Finding the strain along [001] under uniaxial stress that gives Mg2Si (antifluorite) a wanted uniaxial stress

For Mg2Si (antifluorite), the uniaxial stress is to be brought to -1.5 GPa, within 0.3 GPa, by choosing the strain along [001] under uniaxial stress. Calculations with PET-OMat-S in UPET at different settings settle the question. Calculations are available only at -3, -1.5, +1.5 and +3 %, so the answer has to be chosen from among these settings.

The first run, at -3 %, gives -3.3 GPa. As the value we have is too low, we use the fact that more stretching needs more tensile stress to decide where to go next. This points to -1.5 %, for which the calculation gives -1.7 GPa. Since this lies within the tolerance of the target value, we stop here, having made two runs in total.